Here we search for the share of Al replaced by Ir that gives Al (I4/mmm) a lattice parameter a of 2.814 Å, within 0.001 Å. Each run is a calculation with r2SCAN in the unnamed plane-wave code. We can only run the calculations at the following settings: 0, 1.56, 3.12 and 6.25 %. Values in between are not available.

The calculation at 3.12 % comes first and gives 2.812 Å. This value is below the target. With only one run, we cannot yet tell which direction helps, so we try 1.56 % next and get 2.814 Å. Good, that lies within the tolerance of the target value. The search ends here.